**Share of Al replaced by In as a control on the lattice parameter a of Al (fcc)**

For Al (fcc), we search for the share of Al replaced by In that yields a lattice parameter a of 4.0343 Å within 0.0050 Å, running rev-vdW-DF2 calculations in VASP. We restrict the runs to 0, 3.7, 6.25 and 12.5 %, and no intermediate settings are computed.

The search starts at 6.25 %, where the result is 4.0886 Å. We need a second point to find the direction, as the result is too high. At 12.5 %, the calculation yields 4.1451 Å. A linear estimate places the target at about 0.2 %. Taking the nearest available setting, 0 %, we obtain 4.0364 Å. The value now falls within the tolerance, which ends the search after three runs.